We sought which of 11 crystals of two elements has an effective hole mass of 0.211 mₑ, within 0.020 mₑ, calculating the effective hole mass one candidate at a time with WC in Elk. All calculations were carried out on structures that had been relaxed beforehand using PBEsol. From earlier calculations, the band gap is available for all candidates. These values are listed below.

| candidate | structure | band gap (eV) |
|---|---|---|
| GaP | R-3m | 0.7 |
| TiO2 | fluorite | 1.1 |
| Li3P | P6_3/mmc | 0.6 |
| CdSe | wurtzite | 0.5 |
| InP | zinc blende | 0.5 |
| BAs | zinc blende | 1.1 |
| SiSn | zinc blende | 0.4 |
| CdSe | zinc blende | 0.4 |
| BaSe | rock salt | 1.9 |
| AgBr | rock salt | 0.5 |
| Li2Se | antifluorite | 2.8 |

Earlier results for crystals of two elements show that those with a larger band gap mostly have a larger effective hole mass. This guides the choice among the candidates. We began with SiSn, whose effective hole mass comes out as 0.081 mₑ. With the result below the target, we turned to GaP, whose band gap of 0.7 eV is larger, and found 0.215 mₑ. With this result, the search has found the crystal it was looking for, after two runs.